We seek the strain along [001] under uniaxial stress at which Mg2Si (antifluorite) has a mean nearest-neighbour distance of 2.7666 Å, to within 0.0020 Å, and determine it with WC calculations in SIESTA. For this question the available settings are -3, -1.5, 0, +1.5 and +3 %, and the answer must be drawn from among them.

A first calculation at +3 % yields 2.7774 Å. It helps here to recall that stretching a crystal usually moves its atoms apart. The value obtained so far is too high, so the next run uses 0 %, on the side this indicates, and yields 2.7579 Å. The last two runs, joined by a straight line, point to roughly +1.3 %. At +1.5 %, the nearest available setting, the result is 2.7675 Å. At +1.5 % we obtain 2.7675 Å, which meets the target of 2.7666 Å. The search took three runs.